The aim is to find the biaxial strain in the (0001) plane at which SiGe (wurtzite) has a density of 4.01 g/cm³, within 0.01 g/cm³. Method: r2SCAN in GPAW. Runs are possible only at the following settings: -2.4, -1.6, -0.8 and 0 %.

Starting at 0 % gives 3.90 g/cm³.

The current value is too low. It is known that stretching a crystal usually lowers its density. This points to −1.6 %, and the run there gives 4.01 g/cm³. That result is close enough to 4.01 g/cm³. The search stops after two runs.